Locating a desired density of states near the Fermi level among films that contain titanium

We screened 12 films that contain titanium for a density of states near the Fermi level of 1.014 states/eV per atom, within 0.030 states/eV per atom, by calculating one candidate at a time with PBEsol in Quantum ESPRESSO. The mean nearest-neighbour distance of each candidate, known from earlier calculations, is listed below.

```
candidate,crystal structure,film,mean nearest-neighbour distance (Å)
TiPdSi2(010),Pmn2_1,11.4 Å,2.49
TiNbCu2(100),P2/m,14.4 Å,2.61
Ti2Pd(100),I4/mmm,7.7 Å,2.67
TiC(001),rock salt,12.9 Å,2.11
TiIrO4(010),P2_1/c,4.6 Å,1.84
TiCd(100),P4/nmm,8.6 Å,2.76
HfTiSi2(010),Pmc2_1,5.1 Å,2.50
HfTiCuRu(110),P4mm,6.6 Å,2.59
Ti2AuPt(110),P4/mmm,6.0 Å,2.69
Ti2SiGe(010),P-6m2,5.2 Å,2.51
Ti2CN(100),Pmmn,4.5 Å,2.06
TiTa2C3(100),C2/m,19.8 Å,2.15
```

For films that contain titanium, earlier results indicated that the density of states near the Fermi level was mostly higher when the mean nearest-neighbour distance was larger. The choice of candidates followed this trend. We began with HfTiCuRu(110), which gave 0.886 states/eV per atom. The result fell short of the target, so a candidate with a larger mean nearest-neighbour distance was calculated next. For Ti2AuPt(110), with 2.69 Å, the result was 1.023 states/eV per atom. The result met the target of 1.014 states/eV per atom within the tolerance, and this crystal was taken as the one sought.